Among 9 crystals of four elements, which one has an isotopically pure lattice thermal conductivity at 300 K of 28 W/(m K), to within 1 W/(m K)? Each candidate is calculated in turn with PET-OMat-S+D3(BJ), using UPET 0.3.1. For each candidate the Debye temperature is known from earlier work, and the values are shown below.

| candidate | structure | elastic Debye temperature (K) |
|---|---|---|
| AlGaIn2P4 | P-4m2 | 350.6 |
| Al2InAsP2 | I-4m2 | 371.5 |
| Cu2HgGeTe4 | I-42m | 179.5 |
| AlAgHg2Te4 | I-42m | 151.2 |
| TlAgHg2Te4 | I-42m | 134.4 |
| YScIn2N4 | R3m | 548.8 |
| Zn2HgSe2S | Imm2 | 222.2 |
| Al2GaAsP2 | I-4m2 | 434.8 |
| Al2InSbP2 | Imm2 | 316.6 |

To guide the choice, we rely on earlier results for crystals of four elements: where the Debye temperature is higher, the isotopically pure lattice thermal conductivity at 300 K is mostly higher as well.

Our first candidate, Al2GaAsP2, gives 43 W/(m K).

To bring the value down, we pick a crystal with a lower Debye temperature: Al2InSbP2, at 316.6 K. This gives 13 W/(m K).

The last two results, joined by a straight line, point to a Debye temperature near 375.7 K. We therefore try Al2InAsP2 (371.5 K), the nearest remaining candidate, and obtain 28 W/(m K).

This crystal meets the requirement, so no further candidates need to be checked.